# Searching crystals of space group Immm that contain oxygen for a target mean nearest-neighbour distance

The task is to find, among 12 crystals of space group Immm that contain oxygen, the one with a mean nearest-neighbour distance of 1.81 Å within 0.01 Å. Calculations with SevenNet-l3i5 in SevenNet 0.13.0 treat the candidates one by one. For every candidate, the mean atomic mass is already known and appears in the table.

\begin{tabular}{lr}
\hline
candidate & mean atomic mass (u) \\
\hline
Si3SnO8 & 27.58 \\
Hf2GeO6 & 58.40 \\
RbO & 50.73 \\
Sr2CuO3 & 47.80 \\
HfTiV2O8 & 38.02 \\
Ta3CrO8 & 60.24 \\
Ca2Hf4ZnSnO12 & 58.51 \\
Mo3PbO8 & 51.92 \\
HfGeSn2O8 & 51.38 \\
HfTi3O8 & 37.51 \\
ZrSi2SnO8 & 32.84 \\
Hf2SnO6 & 63.52 \\
\hline
\end{tabular}

Among crystals of space group Immm that contain oxygen, a higher mean atomic mass mostly goes with a larger mean nearest-neighbour distance, according to earlier results. The search uses this to choose candidates.

The first result, for HfTiV2O8, is 1.96 Å. Too high. A candidate with a lower mean atomic mass follows, namely Si3SnO8 at 27.58 u, and yields 1.81 Å. This crystal meets the target of 1.81 Å, so no further candidate follows.